## Finding a crystal with a set electron affinity among films with (010) faces

Goal: find among 10 films with (010) faces a crystal whose electron affinity is 3.238 eV, within 0.100 eV. Each candidate was calculated separately with HSE06@PBE in GPAW. The structures used here had been relaxed beforehand with PBEsol.

Values of band gap for all candidates were available from earlier calculations:

```
candidate      crystal structure              film  band gap (eV)
SiGe5(010)                  Imm2  18.0 Å, H-capped          1.175
Ga5SbAs4(010)                 Cm             8.2 Å          1.502
GaBSO2(010)                 Ima2            13.5 Å          2.248
AlGaInP3(010)                 Cm             5.9 Å          1.201
AlBN2(010)                    Cm             6.8 Å          3.077
Si2Ge3Sn(010)               Imm2  12.1 Å, H-capped          1.167
LaSbO4(010)                 Pbcn            19.4 Å          4.423
NaHO(010)                 P2_1/m             6.7 Å          4.274
ZrHfO4(010)               P2_1/m             6.9 Å          6.289
PbCl2(010)                  Pnma             9.0 Å          4.499
```

The choice followed earlier results for films with (010) faces, in which a larger band gap was mostly accompanied by a smaller electron affinity.

First calculated was GaBSO2(010), with an electron affinity of 4.763 eV. The value was above the target. We moved to a larger band gap and took PbCl2(010) (4.499 eV), which gave 3.214 eV. With 3.214 eV, PbCl2(010) met the target of 3.238 eV. The search took two runs.